At what biaxial strain in the (001) plane does the density of NiSb2 (Pnnm) reach 7.76 g/cm³, within 0.02 g/cm³? Calculations with PBE in VASP 6.6.1 answer this. Runs are possible only at -2.4, -1.2, 0, +1.2 and +2.4 %.

The first setting tried is +1.2 %. It yields 7.65 g/cm³. Current value: too low. Because stretching a crystal usually lowers its density, we move to 0 %. Result: 7.75 g/cm³. The target is 7.76 g/cm³, and this result lies within the tolerance. We stop here.